The question is which share of Ca replaced by Zn brings the lattice parameter a of CaO (rock salt) to 4.4005 Å, within 0.0300 Å. It is answered with PBEsol in Quantum ESPRESSO 7.5. Values are available at 0, 25, 50, 75 and 100 %. Other settings have no entries.

Run 1 is at 50 %. The result is 4.5359 Å.

This is too high. One run does not show which way to go, so a second run is made at 0 %. It gives 4.7675 Å.

A linear estimate from the last two runs gives about 79 %. We run at the nearest setting, 75 %, and get 4.4041 Å.

This is within the tolerance. The search ends here.